The question is which of 10 crystals of space group P2_1/c that contain oxygen has a mean nearest-neighbour distance of 1.90 Å, within 0.01 Å. The mean nearest-neighbour distance is calculated with r2SCAN in VASP 6.6.1, for one candidate at a time. For each candidate, the known mean atomic mass is listed below.

<table>
<tr><th>candidate</th><th>mean atomic mass (u)</th></tr>
<tr><td>HfO2</td><td>70.2</td></tr>
<tr><td>Sb2O5</td><td>46.2</td></tr>
<tr><td>YTaO4</td><td>55.6</td></tr>
<tr><td>CaMg2WO6</td><td>36.9</td></tr>
<tr><td>SrBiO3</td><td>68.9</td></tr>
<tr><td>Ca2MgWO6</td><td>38.4</td></tr>
<tr><td>ScTaO4</td><td>48.3</td></tr>
<tr><td>YNbO4</td><td>41.0</td></tr>
<tr><td>K2CO3</td><td>23.0</td></tr>
<tr><td>TaPO</td><td>76.0</td></tr>
</table>

Earlier results for crystals of space group P2_1/c that contain oxygen show that those with a higher mean atomic mass mostly have a larger mean nearest-neighbour distance. This guides the choice. The first candidate is TaPO. Its mean nearest-neighbour distance comes out as 2.15 Å. This is too high. So the next candidate should have a lower mean atomic mass. It is YNbO4, with a mean atomic mass of 41.0 u. It gives 2.01 Å. The result is too high. The next candidate is CaMg2WO6, with a lower mean atomic mass of 36.9 u. It gives 1.97 Å. This lies above the target. A crystal with a lower mean atomic mass is tried next: K2CO3, at 23.0 u. The result is 1.77 Å. The search ended without a match. From the results so far and the search rule, the wanted crystal should have a mean atomic mass between 23.0 u and 36.9 u. None of the untried candidates lies in that range. The closest result was that of CaMg2WO6, with 1.97 Å.